**Matching a target volume per atom within a set of crystals that contain copper**

Target: a volume per atom of 17.190 Å³, within 0.500 Å³, among 14 crystals that contain copper. Each candidate is calculated in turn with r2SCAN+D3(BJ) in GPAW.

The candidates, with their known mean atomic mass:

```
candidate	structure	mean atomic mass (u)
BaCuTeF	P4/nmm	86.9
InCuO	Cmme	64.8
CuS	wurtzite	47.8
Ga3CuP2Te2	P-4m2	73.7
KCuTe	P4/nmm	76.7
BaCuSF	P4/nmm	63.0
AlGaCu2Se4	I-4	67.5
Cu2O	Pn-3m	47.7
AlCuTe2	I-42d	86.4
InCuCl4	C2/m	53.4
CuS	rock salt	47.8
CdCu2SnO4	I4mm	52.8
CuAsPCl	P3m1	51.2
AlCuSe2	I-42d	62.1
```

Among crystals that contain copper, a higher mean atomic mass has mostly gone with a larger volume per atom in earlier results. The choice is guided by this. The first candidate is Ga3CuP2Te2, with a volume per atom of 23.301 Å³. Too high. Next comes InCuCl4, whose mean atomic mass is lower (53.4 u). Result: 22.587 Å³. Since the last value exceeds the target, a candidate with a lower mean atomic mass is chosen. CuS (wurtzite) (47.8 u) gives 17.028 Å³. This crystal matches the target, so the search is stopped. Total: three runs.